A search over crystals that contain indium for a given mean nearest-neighbour distance

Which of the 14 crystals that contain indium reaches a mean nearest-neighbour distance of 3.05 Å, within 0.04 Å? The candidates are calculated in turn with MACE-MPA-0, using MACE 0.3.16. Each candidate's mean atomic mass is available beforehand and is shown in the table.

```
candidate         mean atomic mass (u)
In4Cu (Ccce)                     104.6
Na7InO4 (Cmmm)                    28.3
InAg2Sb (Pmma)                   113.1
InAlN2 (Pmn2_1)                   42.5
La2GaInO6 (R3)                    55.8
In2Au3 (P-3m1)                   164.1
In3As2P (C222_1)                  87.5
AlGa2InP4 (P3m1)                  50.6
InCuSnO4 (Imma)                   51.6
InPb2 (I4/mmm)                   176.4
ScInO3 (R3c)                      41.6
Ga5InAs3P3 (Pm)                   65.1
Ga3InP4 (P3m1)                    56.0
LiInTe2 (P3m1)                    94.2
```

In earlier results for crystals that contain indium, the mean atomic mass and the mean nearest-neighbour distance mostly rise together: a higher mean atomic mass goes with a larger mean nearest-neighbour distance. This is used to select the next candidate. The first candidate is AlGa2InP4, and its mean nearest-neighbour distance comes out as 2.41 Å. The value is below the target, which points to a higher mean atomic mass. Accordingly, In4Cu (mean atomic mass 104.6 u) is calculated and gives 2.77 Å. According to a straight line through the last two points, the target lies at a mean atomic mass of about 146.6 u. The remaining candidate closest to this is In2Au3 (164.1 u), giving 2.84 Å. This is too low, so a crystal with a higher mean atomic mass is chosen next: InPb2, with a mean atomic mass of 176.4 u. It gives 3.38 Å. After four runs, the search ends without a match. The results so far, together with the rule that guided the search, place the wanted crystal at a mean atomic mass between 164.1 u and 176.4 u, yet none of the remaining candidates falls within that interval. The closest result was obtained for In2Au3, at 2.84 Å.